We sought the crystal among 8 films that contain tin whose net spin moment per atom is 2.1 μB, within 0.1 μB. The net spin moment per atom was calculated for one candidate at a time with PBE in GPAW 26.7.0. All structures were first relaxed with PBEsol, a method other than the one used here. The following table reports, for each candidate, the density of states near the Fermi level obtained in earlier calculations.

```
candidate        crystal structure                     film  DOS within 0.2 eV of the Fermi level (states/eV per atom)
CrSn2(0001)                      –  10 Å, Cr at the surface                                                        0.8
CrMoSn4(0001)                    –  10 Å, Mo at the surface                                                        0.8
VGeSn(010)                    Fdd2                   11.2 Å                                                        0.9
CuSnO2(100)                   I4mm                    7.7 Å                                                        0.5
Mn3Sn(0001)               P6_3/mmc                    4.2 Å                                                        1.3
CrWSn4(0001)                     –   10 Å, W at the surface                                                        0.7
Fe2SnSb3(010)                    –  13 Å, Sn at the surface                                                        0.6
MnAl2FeSn2(001)              P-4m2                   17.9 Å                                                        0.6
```

Among films that contain tin, a higher density of states near the Fermi level mostly goes with a larger net spin moment per atom, according to earlier results. We use this to guide the search. The first candidate was CrSn2(0001), with a net spin moment per atom of 1.0 μB. To raise the result, the next candidate needed a higher density of states near the Fermi level. Mn3Sn(0001), with 1.3 states/eV per atom, gave 2.1 μB. It is therefore the crystal that was looked for. The search required two runs.